The question for this entry: which of 11 crystals of space group C2/m that contain oxygen has a band gap of 2.34 eV, within 0.10 eV? We calculate the band gap with PBEsol in GPAW, one candidate at a time. The following table collects the formation energy of the candidates from earlier calculations.

| candidate | formation energy (eV/atom) |
|---|---|
| Hf5C5O2 | −1.299 |
| BaSrO4 | −1.894 |
| InPOF5 | −2.321 |
| MgHgO10 | 0.242 |
| Sr2HfSnO6 | −2.884 |
| InSbOF5 | −2.114 |
| Hf4SnO10 | −3.102 |
| NaSc2AgO4 | −2.554 |
| Sr2PtSO6 | −1.736 |
| BaBiO3 | −1.890 |
| InAsOF5 | −1.968 |

Earlier results tell us that for crystals of space group C2/m that contain oxygen, the band gap is mostly smaller when the formation energy is higher. That guides the choice here.

First up is Hf5C5O2, with a result of 0.00 eV.

The result is below the target. We move to a lower formation energy and pick Sr2HfSnO6 (−2.884 eV/atom), which gives 4.13 eV.

Fitting a straight line to the last two results gives an estimated formation energy of −2.197 eV/atom. InSbOF5, at −2.114 eV/atom, is the best match left. It yields 0.60 eV.

A straight line through the last two results puts the target at a formation energy of about −2.494 eV/atom. Of the candidates left, NaSc2AgO4 comes nearest (−2.554 eV/atom), and it gives 2.29 eV.

This is within the tolerance, so the search ends with this crystal after four runs.